TiSiO4 (I-4m2): the strain along [110] under uniaxial stress at which a target basal-plane lattice thermal conductivity at 300 K is reached

For TiSiO4 (I-4m2), the strain along [110] under uniaxial stress is to be found at which the basal-plane lattice thermal conductivity at 300 K comes to 22.01 W/(m K), with a tolerance of 0.20 W/(m K). The runs are done with PBEsol in VASP. The runs are restricted to -1.2, 0, +1.2 and +2.4 %.

First, 0 % is tried. This gives 23.95 W/(m K). Too high a value is found, but one run does not show the direction. A second run at +1.2 % gives 21.88 W/(m K). The result lies close enough to the target, and no further runs are needed. In total, two runs were made.